Which of 10 crystals that contain iron has a degree of spin polarisation near the Fermi level of 13 %, to within 2 %? Calculations with TM in VASP 6.6.1, one candidate at a time, answer this. From previous calculations, the volume per atom of each candidate is as follows.

| candidate | structure | volume per atom (Å³) |
|---|---|---|
| FePd3 | Cu3Au type | 14.14 |
| FeCo | CsCl type | 11.13 |
| Ba2FePbO6 | Fm-3m | 13.97 |
| Fe2Si | P-3m1 | 10.45 |
| Fe2PtSn | F-43m | 14.66 |
| AlFe3 | Fm-3m | 11.45 |
| Fe2RuSn | F-43m | 13.98 |
| Fe2IrSn | F-43m | 14.23 |
| Fe2CoSn | F-43m | 12.88 |
| Fe2NiSn | F-43m | 13.12 |

Among crystals that contain iron, a larger volume per atom has mostly gone with a lower degree of spin polarisation near the Fermi level in earlier results. We use this to choose the next candidate.

The search begins with Fe2Si, giving 84 %. The result is too high. Choosing a larger volume per atom, we take Fe2PtSn, whose volume per atom is 14.66 Å³, and get 12 %. This is the crystal in question, found after two runs.